Finding the share of Ac replaced by La that gives Ac (fcc) a target volume per atom

At which share of Ac replaced by La does the volume per atom of Ac (fcc) reach 36.63 Å³, within 0.40 Å³? I answer this with PET-OMat-S calculations in UPET. Runs were possible only at 0, 25, 50, 75 and 100 %, so the answer is limited to these settings.

The first run, at 25 %, gives 42.95 Å³. That is too high, and from one run I cannot tell which way to go, so I make a second run at 50 %. It gives 40.94 Å³. The direction was right, the step too small. At 75 %, further on, I get 38.87 Å³. The last step went the right way but not far enough, so I go on to 100 %. It gives 36.64 Å³. This is within the tolerance, so I stopped after four runs.